For PtSn2Se2S4 (single layer), the biaxial strain in its plane was sought at which the ionisation energy equalled 6.439 eV to within 0.010 eV. The runs used r2SCAN in the unnamed plane-wave code. The set of settings at which runs could be made was restricted to -1.6, -0.8, 0, +0.8 and +1.6 %.

Starting at 0 %, the calculated value was 6.569 eV. As the value exceeded the target and one run could not show the direction, a second run was made at +1.6 %. It returned 6.684 eV. Following a straight line through the last two points, the target was expected at about -1.81 %. The next run, at -1.6 %, gave 6.442 eV. With the result within the tolerance around the target of 6.439 eV, the search was complete after three runs.